# Dependence of the lattice parameter c of AlGaPN (R3m) on pressure

The aim is to find the pressure at which the lattice parameter c of AlGaPN (R3m) reaches 17.4325 Å, within 0.0200 Å. This is determined by calculations with PBE in VASP. No settings other than 0, 2.5, 5 and 10 GPa are accessible to calculation.

The initial run is made at 0 GPa and gives 17.5427 Å. At this stage the result was too high. It is known that pressure usually shortens the lattice parameters. Accordingly, the search moved to 2.5 GPa, where the calculated value was 17.4455 Å. This satisfies the tolerance. In total the search comprised two runs.